For LiZnP (half-Heusler), the question is what pressure gives a band gap of 1.70 eV, within 0.01 eV. Runs at different settings were calculated in Quantum ESPRESSO with HSE06. For the relaxation of the crystal structures, PBEsol was used, a different method from the one behind these values. It should be kept in mind that runs are possible only at 0, 3, 6 and 12 GPa.

Starting at 6 GPa, the calculated value is 1.81 eV. The result lies above the target, but with only one run it is not clear which way to move. A second run at 0 GPa gives 1.93 eV. Following a straight line through the last two points, the target should be reached at about 11.5 GPa. At 12 GPa, the closest setting available, the result is 1.70 eV. Since this lies within the tolerance, no further runs are needed.